Searching films that contain arsenic for a target electron affinity

In this exercise, the electron affinity of 10 films that contain arsenic is calculated one candidate at a time, using PBE in Quantum ESPRESSO, until one comes within 0.03 eV of 4.28 eV.

For each candidate the band gap is known from earlier work, and the values are shown below.

| candidate | crystal structure | film | band gap (eV) |
|---|---|---|---|
| In2BAs3(11-20) | P3m1 | 6.1 Å | 0.3 |
| Al3In3Sb2AsP3(10-10) | P31m | 18.9 Å | 0.4 |
| Ga2In3As5(010) | Cm | 8.5 Å | 0.9 |
| Y4CdAs4S(11-20) | R3m | 9.0 Å | 1.1 |
| AlIn2AsP2(11-20) | P3m1 | 10.4 Å | 1.1 |
| GaAlAs2(11-20) | – | 10 Å, As at the surface | 0.8 |
| In5SbAsP3(11-20) | R3m | 4.3 Å | 1.6 |
| B2AsN(010) | Cm | 7.0 Å | 0.5 |
| In5AsP4(11-20) | R3m | 4.2 Å | 1.8 |
| Ga5Sb3As2(11-20) | R3m | 8.5 Å | 0.7 |

In earlier results for films that contain arsenic, crystals with a larger band gap have usually had a smaller electron affinity. The search makes use of this trend.

The first candidate is Ga2In3As5(010), whose electron affinity comes out at 4.03 eV.

Too low. A smaller band gap should help, so Al3In3Sb2AsP3(10-10) is next, with a band gap of 0.4 eV. It gives 4.01 eV.

The rule of thumb fails here: Al3In3Sb2AsP3(10-10) lies further from the target than before. The band gap is not all that counts, and the search continues. To bring the value up, we pick a crystal with a smaller band gap: In2BAs3(11-20), at 0.3 eV. This gives 4.25 eV.

This crystal meets the requirement, so no further candidates need to be checked.